**Matching a required elastic constant C11 within a set of crystals that contain carbon**

Using PET-OMat-S in UPET 0.3.1, the elastic constant C11 is calculated for one candidate after another, in order to find which of 9 crystals that contain carbon reaches 474.8 GPa within 10.0 GPa.

The values of formation energy from earlier calculations are collected in the following table.

| candidate | formation energy (eV/atom) |
|---|---|
| TiSiSnC (P3m1) | 0.5574 |
| VSi5C6 (P3m1) | -0.1466 |
| NbV4MoC6 (P-6m2) | -0.1936 |
| Zr3TaC4 (Pm-3m) | -0.8633 |
| Zr3NbC4 (Pm-3m) | -0.8261 |
| Ta2Nb3MoC6 (P3m1) | -0.4563 |
| ScIn3C3 (P-6m2) | 0.9325 |
| Zr3VC4 (Pm-3m) | -0.6735 |
| HfNbSiC (P4/mmm) | -0.0984 |

Among crystals that contain carbon, the elastic constant C11 has in earlier results mostly fallen as the formation energy rises, and the search is guided accordingly.

The first candidate is Zr3TaC4, whose elastic constant C11 comes out as 506.7 GPa. The value is too high. Taking Zr3VC4 next, whose formation energy is -0.6735 eV/atom and thus higher, gives 468.4 GPa. This crystal therefore satisfies the condition, and the search ends after two runs.